## Finding the right biaxial strain in the (010) plane for the mean nearest-neighbour distance of NiCu5Sn2 (Amm2)

Our aim was to tune the biaxial strain in the (010) plane until the mean nearest-neighbour distance of NiCu5Sn2 (Amm2) came within 0.0009 Å of 2.5252 Å. All runs were done in SIESTA 5.4.2 with LDA. Only the settings -3, -2, -1 and 0 % were possible for the runs.

The run at 0 % comes out at 2.5297 Å.

So far the value is too high. We know that stretching a crystal usually moves its atoms apart, so the next step was -1 %, which gave 2.5273 Å.

Drawing a straight line through the last two results puts the target near -1.9 %, so we ran the closest available setting, -2 %, and got 2.5228 Å.

The target of 2.5252 Å lies between the results for -2 % and -1 %, which are neighbouring settings, but neither result is within the tolerance. The closest one is -1 % with 2.5273 Å. A straight line between the two results would reach the target at about -1.5 %.